Finding the biaxial strain in the (001) plane that gives BaGa2As2 (P2_1/c) a set volume per atom

At which biaxial strain in the (001) plane does the volume per atom of BaGa2As2 (P2_1/c) come to 27.50 Å³, within 0.05 Å³? We find out with PBE in GPAW. Only a fixed set of settings is available: -1.2, 0, +1.2 and +2.4 %.

We begin with 0 %. This gives 26.86 Å³.

Physics points the way here: stretching a crystal usually gives it more volume. With the value too low, we pick +2.4 %. The result is 27.51 Å³.

This is close enough. We end the search here.

We interpolate between the runs. Exactly 27.50 Å³ comes at about +2.36 %.